We look for a crystal among 13 crystals of three elements whose maximum zone-centre phonon frequency without LO shift is 503 cm⁻¹, to within 20 cm⁻¹. Each candidate is calculated separately with PET-MAD-S 1.6, using UPET.

We begin from values obtained in earlier calculations. The volume per atom of each candidate is shown below.

| candidate | structure | volume per atom (Å³) |
|---|---|---|
| ZnAgSi | P-6m2 | 16.4 |
| InBi2N3 | P-3m1 | 15.2 |
| ZrHfN2 | P4/nmm | 11.9 |
| CaZn2Sb2 | P-3m1 | 25.5 |
| In5AsP4 | R3m | 26.2 |
| Ru3WO8 | P2/m | 10.7 |
| CaZn2As2 | P-3m1 | 20.8 |
| Ta6CN5 | P2/m | 10.8 |
| ZrTi7Si8 | Pmmm | 15.0 |
| Rb4PBr | P-6m2 | 37.7 |
| CaP2C | R-3m | 26.8 |
| KSbSe2 | P2/c | 33.2 |
| CaZn2P2 | P-3m1 | 19.0 |

To guide the choice, we rely on a trend seen in earlier results for crystals of three elements: where the volume per atom is larger, the maximum zone-centre phonon frequency without LO shift is mostly lower. The first candidate is ZrTi7Si8. Its maximum zone-centre phonon frequency without LO shift comes out as 396 cm⁻¹. The result is below the target. We therefore choose a candidate with a smaller volume per atom, namely ZrHfN2 (11.9 Å³), and obtain 501 cm⁻¹. This crystal is therefore the one we were looking for, and the search ends after two runs.